Which of 14 films that contain indium has a surface energy of 0.409 J/m², within 0.040 J/m²? We calculate the surface energy with SevenNet-0 in SevenNet, one candidate at a time. For each candidate, the mean nearest-neighbour distance is already known from previous calculations. The table collects these values.

| candidate | crystal structure | film | mean nearest-neighbour distance (Å) |
|---|---|---|---|
| ScZnInO4(11-20) | R3m | 8.5 Å | 2.0135 |
| In5AsP2N2(100) | I-4m2 | 5.9 Å | 2.3318 |
| GaInO3(100) | C2/m | 6.3 Å | 1.9344 |
| AlInBiSb(11-20) | R3m | 9.2 Å | 2.7378 |
| MnAlInCu(110) | P4mm | 8.4 Å | 2.5846 |
| AlIn2Sb2As(11-20) | P3m1 | 4.4 Å | 2.6307 |
| ScAl2InO6(010) | P2_1/c | 5.1 Å | 1.7970 |
| YInN2(100) | P4/nmm | 3.4 Å | 2.1469 |
| AlInCu2O4(010) | C2/m | 6.1 Å | 1.8721 |
| In3SbAsP(100) | Imm2 | 8.9 Å | 2.6460 |
| In2TeSe(110) | P4/mmm | 6.1 Å | 2.8624 |
| ScInO3(100) | C2/m | 5.8 Å | 2.0774 |
| Sc5InN6(100) | C2/m | 14.3 Å | 2.1831 |
| KIn2AgSe2(11-20) | P-3m1 | 6.1 Å | 2.8216 |

The choice of the next candidate follows a trend seen in earlier results for films that contain indium: a larger mean nearest-neighbour distance mostly comes with a lower surface energy.

We take In2TeSe(110) first and obtain a surface energy of 0.066 J/m². This result is too low, so we turn to a crystal with a smaller mean nearest-neighbour distance: AlIn2Sb2As(11-20), whose mean nearest-neighbour distance is 2.6307 Å. It gives 0.308 J/m². Drawing a straight line through the two latest results, we expect the target at a mean nearest-neighbour distance of roughly 2.5340 Å. MnAlInCu(110), with 2.5846 Å, lies nearest among the rest. It yields 0.906 J/m². This search does not reach its target of 0.409 J/m². After three runs, the results and the guiding rule confine the mean nearest-neighbour distance of the wanted crystal to values between 2.5846 Å and 2.6307 Å, a range that no untried candidate occupies. The value nearest to it is 0.308 J/m², obtained for AlIn2Sb2As(11-20).